The task: find the pressure at which HfTiVN3 (P3m1) has a mean nearest-neighbour distance of 2.1065 Å, to within 0.0020 Å. Each run is a PBEsol calculation in Quantum ESPRESSO 7.5. The choice is limited to 0, 4, 8 and 16 GPa, the only settings at which runs can be made.

A first run at 0 GPa gives 2.1159 Å. So far the result is too high. We know that pressure usually brings the atoms closer together, so we move to 8 GPa and get 2.0974 Å.

From the last two runs, a linear estimate puts the target at about 4.1 GPa. At 4 GPa, the nearest available setting, the result is 2.1064 Å. This meets the target within the tolerance, and the search ends.

The runs described above appear below in the same order as they were made.

```
pressure (GPa)  mean nearest-neighbour distance (Å)
0                                            2.1159
8                                            2.0974
4                                            2.1064
```